**Finding the biaxial strain in the (0001) plane that sets the mean nearest-neighbour distance of MgZnSe2 (P6_3mc)**

Here the biaxial strain in the (0001) plane is varied until the mean nearest-neighbour distance of MgZnSe2 (P6_3mc) lies within 0.001 Å of 2.458 Å. Every run uses LDA and the program VASP 6.6.1. We are restricted to the settings 0, +1.2, +2.4 and +3.6 %, since runs are possible at these and at no others.

Starting at +3.6 %, the result is 2.476 Å. Our value is too high at this stage. Since stretching a crystal usually moves its atoms apart, the next setting to try is +2.4 %, and it gives 2.467 Å.

A linear estimate from the last two runs puts the target at roughly +1.2 %. The nearest setting we can use is +1.2 %, and there the result is 2.458 Å. We are within the tolerance, so the search is complete.